To find which of 12 nitrogen-doped crystals reaches a substitution energy of 5.85 eV within 0.20 eV, the substitution energy is calculated for one candidate after another with LDA in the unnamed plane-wave code.

From earlier calculations, the distance to the site's neighbours values are as follows.

| candidate | crystal structure | defect | mean distance to neighbours (Å) |
|---|---|---|---|
| SiC | wurtzite | N-doped, cell of 36 atoms | 1.894 |
| ZrTi2Pb3O9 | Cm | N-doped, cell of 30 atoms | 2.119 |
| Cs2RbTaO8 | I-42m | N-doped, cell of 24 atoms | 1.355 |
| LaYO3 | P-3m1 | N-doped, cell of 30 atoms | 2.256 |
| La2O3 | C2/m | N-doped, −2.4% biaxial strain in the (10-10) plane, cell of 40 atoms | 2.388 |
| LiNbO2 | P6_3/mmc | N-doped, cell of 32 atoms | 2.065 |
| NbSiC2 | P6_3mc | N-doped, cell of 32 atoms | 1.968 |
| CsAg4Se3 | P4/mmm | N-doped, cell of 32 atoms | 2.112 |
| SiO2 | P4_2/mnm | N-doped, cell of 24 atoms | 1.786 |
| Ba2IrO4 | I4/mmm | N-doped, cell of 35 atoms | 1.881 |
| Ga3BSbP3 | Pmm2 | N-doped, cell of 32 atoms | 1.772 |
| ZrGeO4 | F222 | N-doped, +1.5% biaxial strain in the (110) plane, cell of 30 atoms | 1.997 |

Trend from earlier results, limited to nitrogen-doped crystals: larger distance to the site's neighbours, mostly higher substitution energy. Candidates are picked accordingly.

For N-doped SiO2, the first candidate, the substitution energy comes out as 4.92 eV. Since the value is below the target, a candidate with a larger distance to the site's neighbours follows: N-doped Ba2IrO4, at 1.881 Å. Result: 4.02 eV. Against expectation, N-doped Ba2IrO4 moved the result away from the target. The distance to the site's neighbours is a rough guide only. To bring the value up, N-doped LiNbO2 is taken next, with a larger distance to the site's neighbours of 2.065 Å. It gives 3.15 eV. With N-doped LiNbO2, the result went the wrong way, so the distance to the site's neighbours is not all that counts. The search goes on from here. To bring the value up, N-doped La2O3 is taken next, with a larger distance to the site's neighbours of 2.388 Å. It gives 5.84 eV. It matches the target of 5.85 eV. Search complete after four runs.